A series of r2SCAN+rVV10 calculations with the unnamed code was used to identify the pressure at which the density of Si3Ge2Sn3C4 (P3m1) comes to 5.420 g/cm³, within 0.010 g/cm³. Calculations are available only at the following settings: 0, 1, 2, 3 and 4 GPa.

The search started at 0 GPa with a result of 5.244 g/cm³. It is known that pressure raises the density. As the value so far was too low, the search moved to 1 GPa, where the result was 5.305 g/cm³.

A linear estimate from the last two results places the target near 2.9 GPa. At the closest available setting, 3 GPa, we obtain 5.414 g/cm³. This lies within the tolerance of the target value, and the search therefore stops here.